This entry determines the strain along [001] under uniaxial stress at which ZrN (rock salt) attains a mean nearest-neighbour distance of 2.267 Å, within a tolerance of 0.003 Å. The calculations use PBE and were run in SIESTA 5.4.2. The available settings are restricted to -2.4, -1.6, -0.8 and 0 %, and no intermediate values can be computed.

At 0 %, the starting point, the result is 2.301 Å.

At this stage the result is too high. It is known that stretching a crystal usually moves its atoms apart, and the search therefore moves to -0.8 %, where the value is 2.283 Å.

Drawing a straight line through the two most recent results, one expects the target at roughly -1.51 %. At -1.6 %, the nearest setting to this, the value is 2.265 Å.

The result is thus close enough to the target, and the search is complete after three runs.